Among 13 crystals that contain zirconium, we want one whose formation energy is -0.44 eV/atom, within 0.10 eV/atom. The formation energy comes from PBEsol calculations in GPAW 26.7.0, one crystal at a time. The table below shows the volume per atom for each candidate. These values come from earlier calculations.

\begin{tabular}{lrr}
\hline
candidate & structure & volume per atom (Å³) \\
\hline
Zr3Ti3C4 & P3m1 & 13.74 \\
ScZrVMn & Pmmm & 16.89 \\
ZrCo6Ge6 & P6/mmm & 12.82 \\
ZrTiN2 & P4/mmm & 10.67 \\
Zr2HfSnO8 & Amm2 & 11.13 \\
ZrHfC2O8 & I-4m2 & 9.24 \\
ZrTi3Nb2N6 & P4/mmm & 10.16 \\
BaZrTiSnO6 & F-43m & 13.22 \\
ZrTaN2 & P4/mmm & 11.05 \\
ZrMoSi4 & P2 & 14.66 \\
ZrTiTa2Si4 & Pmm2 & 15.66 \\
ZrHf2C2N & P-3m1 & 12.18 \\
Zr3WSi2Ge2 & Pm & 16.89 \\
\hline
\end{tabular}

Which candidate comes next? For crystals that contain zirconium, earlier results help. A larger volume per atom there mostly means a higher formation energy. Candidate 1 is ScZrVMn. We get a formation energy of 0.19 eV/atom. The value is above the target. So the next crystal should have a smaller volume per atom. ZrTiTa2Si4 has 15.66 Å³, and it gives -0.46 eV/atom. This is the crystal we were looking for.